The question addressed is at which strain along [1-100] under uniaxial stress the density of SiC (P3m1) comes to 3.05 g/cm³, within 0.01 g/cm³. It is answered with PBEsol calculations in VASP 6.6.1. No settings other than -2, -1, 0, +1 and +2 % can be used for runs.

At 0 %, a value of 3.10 g/cm³ is obtained in the first run. The value obtained so far is too high. Since stretching a crystal usually lowers its density, +2 % was run next, and 3.05 g/cm³ was obtained. The tolerance is met, and the search is concluded after two runs.